MgZnO2 (R-3m): finding the biaxial strain in the (0001) plane that gives the wanted band gap

I looked for the biaxial strain in the (0001) plane that gives MgZnO2 (R-3m) a band gap of 2.94 eV, allowing 0.01 eV either way. The calculations use PBE in FLEUR. The geometries come from an earlier relaxation with LDA. The available runs cover -1.5, -1, -0.5 and 0 % and nothing in between.

Starting at 0 %, I obtain 2.90 eV. My first run used a setting at one end of the available range, and the value came out too low. That left only the settings on one side. I ran -0.5 % next, and it gave 2.93 eV. That is within the tolerance, so I ended the search here after two runs.